Exercise: adjusting the biaxial strain in the (0001) plane to set the minimum direct gap of BaTiO3 (R3m)

We look for the biaxial strain in the (0001) plane that brings the minimum direct gap of BaTiO3 (R3m) to 2.99 eV, with a tolerance of 0.03 eV, using PW91 calculations in GPAW. Structural relaxation was done beforehand, with PBE. The runs are restricted to -3, -1.5, 0, +1.5 and +3 %, and no other settings can be used.

A first run at −1.5 % yields 2.82 eV. The value is too low. A second run, at +1.5 %, is needed to see which direction helps, and it gives 3.10 eV. A straight line through the last two runs reaches the target at about +0.3 %. The nearest available setting is 0 %, which gives 2.98 eV. That is within the tolerance, so the search finishes after three runs.

The following table gathers the runs described above, listed in the order they were done.

| strain (%) | minimum direct gap (eV) |
|---|---|
| −1.5 | 2.82 |
| 1.5 | 3.10 |
| 0 | 2.98 |